This run series determines the thickness of a film with (111) faces at which the work function of Cu (fcc) reaches 4.917 eV, within 0.007 eV. Each run is a PBEsol calculation in VASP 6.6.1. The available settings are limited to 6.2, 8.3, 10.3 and 12.4 Å.

The search starts at 12.4 Å. The result is 4.991 eV. With 10.3 Å, the second run gives 4.918 eV. It is chosen because the first run, made at the end of the range, gave a value that is too high. Only one side of the range was left to search. This meets the tolerance. The workflow ends the search.